The problem is to find the biaxial strain in the (0001) plane at which the minimum direct gap of Sr2HgB2O6 (R-3m) reaches 2.024 eV, within 0.005 eV. Calculations with LAK in VASP 6.6.1 are used to answer it. The geometries were not optimized anew: they had been relaxed beforehand with r2SCAN. Calculations are available only at the following settings: -3, -2, -1 and 0 %.

The calculation at 0 %, our starting point, gives 2.082 eV. The first run was made at the extreme setting, and the value obtained is too high. Only settings on one side remain, so -2 % is taken next. It gives 2.025 eV. The result therefore meets the target within the tolerance. In total, two runs were needed.